Screening of crystals of space group Imm2 for maximum zone-centre phonon frequency without LO shift

Which of 13 crystals of space group Imm2 has a maximum zone-centre phonon frequency without LO shift of 694.1 cm⁻¹, within 20.0 cm⁻¹? The maximum zone-centre phonon frequency without LO shift is calculated for one candidate at a time with MACE-MPA-0 in MACE.

From earlier calculations, the candidates have the following bulk moduli.

| candidate | bulk modulus (GPa) |
|---|---|
| Mg3CdSn2O8 | 128 |
| Zn6CuO7 | 125 |
| Si2Ge3Sn | 64 |
| HfTa2NbO8 | 235 |
| ZrHfMoN3 | 239 |
| Si3GeC2 | 154 |
| Mg2BeO3 | 136 |
| CeZnCu | 66 |
| Ti3VSi4Ge4 | 108 |
| NbRhIr2O8 | 233 |
| BeCo2O3 | 127 |
| Zn2CdTe3 | 42 |
| Ge5Sn3C2 | 71 |

Earlier results for crystals of space group Imm2 show that those with a higher bulk modulus mostly have a higher maximum zone-centre phonon frequency without LO shift, which guides the choice of candidates.

For BeCo2O3, the first candidate, the maximum zone-centre phonon frequency without LO shift comes out as 645.9 cm⁻¹. To raise the result, Mg2BeO3, with a higher bulk modulus of 136 GPa, is calculated next: 702.4 cm⁻¹. This crystal meets the criterion, and the search concludes after two runs.